For K3Au3Sb2 (R-3m), we search for the share of K replaced by Na that gives a band gap of 0.162 eV within 0.070 eV, using PBE in VASP. Runs exist only at the following settings: 0, 33.3, 66.7 and 100 %.

At 100 %, the first calculation yields 0.000 eV. The search opens at the extreme setting, and the result falls short of the target. Settings on one side are all that is left, and the next run, at 66.7 %, yields 0.362 eV. No setting meets the target. The results at 66.7 % and 100 %, two neighbouring settings, bracket 0.162 eV, but neither lies within the tolerance. The closest is 100 %, with 0.000 eV, and a straight line between the two results reaches the target at about 85 %.